# Matching a specified change in volume per atom among gallium-doped crystals

Using the chgnet package and CHGNet 0.3.0, the change in volume per atom is calculated for candidates from a set of 11 gallium-doped crystals, one at a time, until a value within 0.200 % of −1.462 % is found.

For each candidate, the distance to the site's neighbours from earlier calculations is as follows.

```
candidate,crystal structure,defect,mean distance to neighbours (Å)
ZnAg2SiTe4,I-4,"Ga-doped, cell of 40 atoms",2.6644
AlIn6As7,Cm,"Ga-doped, cell of 28 atoms",2.5118
Mg3BN3,P6_3/mmc,"Ga-doped, cell of 56 atoms",1.7620
NiO,R-3m,"Ga-doped, cell of 28 atoms",2.0388
Cd4Se3S,R3m,"Ga-doped, cell of 32 atoms",2.3856
Si11Sn,P-4m2,"Ga-doped, cell of 48 atoms",2.4446
Cd2SnSe3,P-3m1,"Ga-doped, cell of 24 atoms",2.8042
WB2,P6_3/mmc,"Ga-doped, cell of 48 atoms",1.9619
ZnSiN2,R3m,"Ga-doped, −1% biaxial strain in the (0001) plane, cell of 28 atoms",1.9523
Si7Sn,P-4m2,"Ga-doped, cell of 32 atoms",2.4589
In2Cd3SnO8,Cm,"Ga-doped, cell of 28 atoms",2.3581
```

In earlier results for gallium-doped crystals, crystals with a larger distance to the site's neighbours mostly had a smaller change in volume per atom, and this is used to direct the search. Candidate 1: Ga-doped Mg3BN3. Calculated change in volume per atom: 1.911 %. Above target. Selecting a larger distance to the site's neighbours: Ga-doped Cd4Se3S, distance to the site's neighbours 2.3856 Å, result −1.387 %. The result agrees with the target of −1.462 % within the tolerance. This crystal is therefore the one sought, found after two runs.